Search over biaxial strain in the (001) plane for a given volume per atom of Cd2As2O7 (C2/m)

This search determines the biaxial strain in the (001) plane that gives Cd2As2O7 (C2/m) a volume per atom of 14.410 Å³ within 0.010 Å³. Each run is a PBE calculation in VASP. No runs can be made at settings other than -0.75, 0, +0.75 and +1.5 %.

The first run, at 0 %, gives 14.498 Å³. So far the result is too high. It is known that stretching a crystal usually gives it more volume. This points to -0.75 % as the next setting, and it gives 14.414 Å³. The value falls inside the tolerance, which ends the search.